This entry searches 8 crystals of space group P-3m1 for a density of states near the Fermi level of 0.23 states/eV per atom within 0.02 states/eV per atom, calculating one candidate at a time by AM05 in VASP. Before these calculations I relaxed the crystal structures with a different method, r2SCAN.

Known beforehand is the mean atomic mass of each candidate. It is listed here.

```
candidate  mean atomic mass (u)
HfCrN2                    64.62
ZrHfN2                    74.43
K2RhF6                    32.79
CaZn2Sb2                  82.87
HfWN2                     97.59
HfMoN2                    75.61
K2IrF6                    42.71
In3Ni2                    92.37
```

Among crystals of space group P-3m1, a higher mean atomic mass has mostly gone with a lower density of states near the Fermi level in earlier results. I let this guide which candidate to try.

In3Ni2 comes first and gives 0.34 states/eV per atom.

The value exceeds the target. Next comes HfWN2, with a higher mean atomic mass of 97.59 u, and it gives 0.22 states/eV per atom.

This is the crystal I was looking for.